## Finding the pressure that gives Zn4PbSe5 (I4/mmm) the right density

Calculations with PBE in VASP 6.6.1 are used to track down the pressure at which the density of Zn4PbSe5 (I4/mmm) comes to 6.567 g/cm³, allowing a margin of 0.020 g/cm³. Runs are available at 0, 1.5, 3 and 4.5 GPa and at no other settings.

A first calculation at 4.5 GPa yields 7.023 g/cm³. So far the result is too high. Physics offers a guide here: pressure raises the density. Following that hint, the next run uses 3 GPa and yields 6.882 g/cm³. A straight line through the last two runs reaches the target at about -0.4 GPa. The nearest available setting is 0 GPa, which gives 6.569 g/cm³. The result sits close enough to the target to count as a hit, and the search finishes after three runs.